### Selecting from crystals that contain tin by band gap

Among 10 crystals that contain tin, which one has a band gap of 0.47 eV (within 0.10 eV)? We compute candidates singly with PBE in CP2K 2026.2.

Earlier calculations give the formation energy of each candidate, as the following table lists.

```
candidate,formation energy (eV/atom)
MgMn3Ni8Sn4 (Pm-3m),-0.140
CaZrSnPbO6 (F-43m),-2.177
Si5Ge3SnC3 (Cm),0.349
Ba4Ti3SnO12 (R3m),-2.846
Nb3Ge4Sn (Pmm2),0.290
SiSnPb (P3m1),0.350
GeSnO4 (Imm2),-1.419
SnPbB12 (P4/mmm),0.159
BaSr2MgSn2O8 (P-3m1),-2.125
Si4GeSn2C5 (Pm),0.307
```

Earlier results on crystals that contain tin guide the search. In that group, crystals whose formation energy is higher mostly have a smaller band gap. First we compute Si5Ge3SnC3 and find a band gap of 0.00 eV. That is too low, so we take a crystal with a lower formation energy: MgMn3Ni8Sn4, with -0.140 eV/atom. It gives 0.00 eV. The value lies below the target, so the next candidate has a lower formation energy: GeSnO4 at -1.419 eV/atom, giving 0.53 eV. With this the target 0.47 eV is reached, and this crystal is our answer. The search uses three runs.